Ge3N4 (I-43d): gap between filled and empty levels against share of N replaced by C

This run series determines the share of N replaced by C at which the gap between filled and empty levels of Ge3N4 (I-43d) reaches 0.321 eV, within 0.100 eV. Each run is an LDA calculation in GPAW 26.7.0. PBEsol was used for an earlier relaxation of the crystal structures. Calculations are restricted to the settings 0, 3.12, 6.25 and 12.5 %.

The first run is at 3.12 %. It gives 0.716 eV. The value is too high. One run is not enough to know which way to go. A second run at 6.25 % provides this. It gives 0.520 eV. More change in the same direction is needed. The next run uses 12.5 %. It yields 0.000 eV. Between 6.25 % and 12.5 % there is no further setting to try. The target of 0.321 eV falls between their two results, but both miss the tolerance. The best available setting is 6.25 %, which gives 0.520 eV. A linear estimate puts the target at roughly 8.6 %.